We ask what share of Li replaced by Ag brings the density of states near the Fermi level of Li (fcc) to 0.279 states/eV per atom, allowing a deviation of 0.001 states/eV per atom. The answer is sought through calculations with PBEsol in VASP 6.6.1. It should be kept in mind that the available settings are restricted to 0, 25, 50, 75 and 100 %, and no calculation can be performed between or beyond them.

A first calculation at 50 % yields 0.303 states/eV per atom. This is too high, and since a single run does not show which way to go, a second run is made at 100 %. It gives 0.277 states/eV per atom.

The target is now bounded by the results at 50 % and 100 %. A run at 75 %, which lies between the two, gives 0.279 states/eV per atom. This lies within the tolerance, and the search ends here.